Target: substitution energy of 1.19 eV ± 0.07 eV among 8 lithium-doped crystals that contain selenium. Candidates are calculated one by one with PBEsol in VASP.

Each candidate's distance to the site's neighbours is already known from earlier calculations, as listed below.

| candidate | crystal structure | defect | mean distance to neighbours (Å) |
|---|---|---|---|
| Cu3Ag2Se4 | P-43m | Li-doped, cell of 36 atoms | 2.3386 |
| Zn2Cd2SeS3 | P3m1 | Li-doped, cell of 32 atoms | 2.4195 |
| Zn2CdSeS2 | P3m1 | Li-doped, cell of 24 atoms | 2.4081 |
| Mg3Te2Se | Imm2 | Li-doped, cell of 30 atoms | 2.6704 |
| Cu3Se2 | P-42_1m | Li-doped, cell of 30 atoms | 2.5477 |
| NaMo3Se3 | P6_3/m | Li-doped, cell of 28 atoms | 3.3583 |
| ZnCd3SeS3 | Pm | Li-doped, cell of 32 atoms | 2.4502 |
| MgCd4Te2Se3 | Cm | Li-doped, cell of 30 atoms | 2.5810 |

In earlier results for lithium-doped crystals that contain selenium, distance to the site's neighbours and substitution energy mostly rise together: a larger distance to the site's neighbours goes with a higher substitution energy. The next candidate is chosen on that basis.

The first candidate is Li-doped Zn2Cd2SeS3. Its substitution energy comes out as -0.03 eV. The result is too low. Moving to a larger distance to the site's neighbours, Li-doped Mg3Te2Se at 2.6704 Å gives 1.20 eV. That is within the tolerance around the target of 1.19 eV, so this crystal is the answer. The search took two runs.